The task is to pick, from 14 crystals of three elements, the one whose longitudinal speed of sound is 7.6 km/s within 0.2 km/s. We work through the candidates one by one, using PET-MAD-S 1.6 in UPET. The following table collects the volume per atom of each candidate from earlier calculations.

| candidate | structure | volume per atom (Å³) |
|---|---|---|
| Cd6Se5S | P3m1 | 28.218 |
| Cs3BrCl2 | Immm | 44.653 |
| In4CN3 | Pm-3m | 12.879 |
| Sc3InN4 | Pm-3m | 11.657 |
| Al2SbAs | Pmn2_1 | 26.066 |
| Ca2InAg | Amm2 | 28.520 |
| Hf2Ti3C5 | R-3m | 11.152 |
| TiAl6W | Cmmm | 15.118 |
| TiIrSi2 | P2_1/m | 14.133 |
| Y2Al5N7 | R-3m | 10.020 |
| Li8GeO6 | P6_3cm | 9.211 |
| AuPdSn8 | C222 | 24.883 |
| TiVC2 | P-4m2 | 12.280 |
| LiAgF2 | Cm | 11.602 |

For crystals of three elements, earlier results suggest that a larger volume per atom usually goes with a lower longitudinal speed of sound. This helps us decide which candidate to try.

The first candidate is Y2Al5N7, and its longitudinal speed of sound comes out as 9.1 km/s. Too high. The next candidate should have a larger volume per atom, so we take TiAl6W, at 15.118 Å³, and get 7.1 km/s. If the volume per atom and the result were linked by a straight line, the target would sit at about 13.844 Å³. We choose TiIrSi2, whose volume per atom of 14.133 Å³ is closest, and get 5.5 km/s. This is a reminder that a rule of thumb can fail: TiIrSi2 took us further from the target. The volume per atom is not the only factor, so we keep searching. We are below the target, so we go to Hf2Ti3C5, whose volume per atom of 11.152 Å³ is smaller. This gives 7.5 km/s. This is within the tolerance of the target, so this crystal is the one we were looking for.